A crystal with an ionisation energy of 7.538 eV, within 0.200 eV, was sought among 13 films with (001) faces. The ionisation energy was calculated for one candidate after another with LDA in CP2K 2026.2. The crystal structures had been relaxed with PBEsol before these calculations were made. For each candidate the band gap was known beforehand from earlier calculations, as shown in the following table.

| candidate | crystal structure | film | band gap (eV) |
|---|---|---|---|
| PbGeO3(001) | C2/m | 6.7 Å | 1.762 |
| K2MnF4(001) | I4/mmm | 6.6 Å | 0.967 |
| CaMgO4(001) | P2_1/c | 7.7 Å | 2.922 |
| Sc2GaN3(001) | I4/mmm | 6.6 Å | 0.853 |
| ZrO2(001) | P2_1/c | 7.8 Å | 3.714 |
| ScInN2(001) | I4_1/amd | 9.1 Å | 0.173 |
| Sc2AlN3(001) | I4/mmm | 6.5 Å | 0.617 |
| Na3PS4(001) | I-43m | 17.3 Å | 2.129 |
| ZrSO(001) | P2_13 | 5.7 Å | 2.222 |
| SiGeO4(001) | P2_1 | 14.0 Å | 2.567 |
| SiGe(001) | C2/m | 20.1 Å, H-capped | 0.758 |
| SnTe2(001) | Pa-3 | 14.9 Å | 0.218 |
| Ga2AsP(001) | C2/m | 6.7 Å | 0.550 |

Among films with (001) faces, earlier results indicate that the ionisation energy is mostly higher where the band gap is larger. This served as a guide in the search.

A value of 4.478 eV was obtained for SnTe2(001), the first candidate. To bring the result up, ZrSO(001) was taken next, as its band gap of 2.222 eV is larger. It gave 5.757 eV. Too low, so the search moved to a larger band gap, choosing ZrO2(001) at 3.714 eV. It gave 7.530 eV. The target of 7.538 eV is met within the tolerance, so this crystal is the one that was sought.